Adjusting the pressure to obtain a chosen shortest interatomic distance for CsSnI3 (cubic perovskite)

The question addressed by these r2SCAN calculations in the unnamed code is at which pressure the shortest interatomic distance of CsSnI3 (cubic perovskite) equals 2.992 Å, within a tolerance of 0.020 Å. Runs can be performed at -2, -1, 0, 0.3, 0.7, 1.5, 3, 5, 7, 7.5, 10, 15, 30, 50 and 100 GPa, and at no settings in between.

We start at 7 GPa, where the calculation yields 2.879 Å. At this point the result is too low. It is known that pressure usually brings the atoms closer together. This points the search toward 0.3 GPa, where the value is 3.095 Å. A straight line through the last two runs reaches the target at about 3.49 GPa. The nearest available setting is 3 GPa, which gives 2.982 Å. That value is close enough to the target of 2.992 Å, and no further runs are needed.